This section searches 16 crystals of space group Cc for one with a density of 5.268 g/cm³ within 0.200 g/cm³. Each candidate's density is calculated in turn with PBE, using VASP 6.6.1. The table below lists the known mean atomic mass of each candidate.

| candidate | mean atomic mass (u) |
|---|---|
| Mg2TiGeO6 | 27 |
| Au2BiSbTe4 | 154 |
| MgAgAsS3 | 51 |
| Ge2CSO | 41 |
| Ga2Se3 | 75 |
| AgHgAsS3 | 80 |
| Mg2HfGeO6 | 40 |
| Cu2GeS3 | 49 |
| PdPtSi2 | 89 |
| TiSi2N4 | 23 |
| Si2GeN4 | 26 |
| GaIn2As3 | 87 |
| AlCuSeS | 50 |
| Hf3MoN2 | 110 |
| Hg4GeS6 | 97 |
| In5AsP3N | 76 |

In earlier work on crystals of space group Cc, those with a higher mean atomic mass were mostly found to have a higher density. Candidates are picked with this in mind. A first calculation, for Ge2CSO, returns 3.748 g/cm³. With the value below the target, a candidate with a higher mean atomic mass is needed, and AlCuSeS (50 u) gives 4.095 g/cm³. A straight line through the two most recent results gives an estimated mean atomic mass of 80 u for the target. AgHgAsS3, whose mean atomic mass of 80 u is the nearest available, gives 5.614 g/cm³. Drawing a straight line through the two latest results gives a mean atomic mass of about 73 u. Ga2Se3, with 75 u, is the nearest of those remaining and gives 4.781 g/cm³. This is too low, so a crystal with a higher mean atomic mass comes next: In5AsP3N, whose mean atomic mass is 76 u. It gives 5.106 g/cm³. That matches the target of 5.268 g/cm³ to within tolerance, so this crystal is the one sought, found after five runs.